### Looking through crystals of space group I2_12_12_1 for the right band gap

This search goes through 15 crystals of space group I2_12_12_1 looking for a band gap of 0.44 eV, within 0.05 eV. We run LDA in SIESTA on one candidate at a time.

The mean atomic mass is already known for every candidate and is listed below.

| candidate | mean atomic mass (u) |
|---|---|
| CdSiSbAs | 84.29 |
| InAg5AuSn | 121.23 |
| ZnSnAsP | 72.50 |
| ZnPbAsP | 94.62 |
| InCuPI | 84.06 |
| InAgTeSe | 107.32 |
| ZnPbSbAs | 117.32 |
| ZnSnSbAs | 95.19 |
| ZnSiSbAs | 72.54 |
| CdSnAsP | 84.25 |
| AlGaSbAs | 73.35 |
| MgSiAsP | 39.57 |
| CdSiAsP | 61.60 |
| In4As3P | 89.38 |
| MgSiSbAs | 62.27 |

In earlier results for crystals of space group I2_12_12_1, those with a higher mean atomic mass have tended to show a smaller band gap, and we use that to choose the next candidate.

We began with CdSiAsP, whose band gap comes out at 1.18 eV. The value is too high, so we went for ZnSnSbAs, which has a higher mean atomic mass of 95.19 u. It gives 0.00 eV. Drawing a straight line through the two latest results, the target should sit at a mean atomic mass of roughly 82.66 u. Among those left, InCuPI is nearest at 84.06 u. Its result is 0.17 eV. A straight line through the last two results puts the target at a mean atomic mass of about 66.38 u. Of the candidates left, MgSiSbAs comes closest, with 62.27 u, and it gives 0.63 eV. Going by a linear estimate from the last two results, the target lies at a mean atomic mass of about 71.27 u. The best match left is ZnSnAsP at 72.50 u, giving 0.35 eV. After five runs, we have not found the crystal we were looking for. The results and the search rule point to a mean atomic mass between 62.27 u and 72.50 u, aiming at 0.44 eV, yet no candidate left to try has a value there. Of everything computed, ZnSnAsP came closest with 0.35 eV.